**Finding the biaxial strain in the (100) plane that gives ScCrMo2 (P2/m) a target strain normal to the plane**

For ScCrMo2 (P2/m) we ask which biaxial strain in the (100) plane gives a strain normal to the plane of 1.7 % within 0.3 %. The answer comes from a series of PBE calculations carried out in SIESTA 5.4.2. Our choice is restricted to -2, -1, +1 and +2 %, because these are the only settings at which a run can be done.

The starting run at +1 % comes out at −1.1 %. So far the result is too low. We know that a crystal that is stretched in a plane usually gets thinner across it, and this tells us which side to move to. The next setting is −1 %, and it gives 1.2 %. The direction was right, the step too short. At −2 %, further on, the result is 2.5 %. Between −2 % and −1 % there is no further setting to try, and neither of them comes within the tolerance of the target, even though 1.7 % lies between their results. The closer one is −1 %, giving 1.2 %. Drawing a straight line between the two results, the target is reached at about −1.4 %.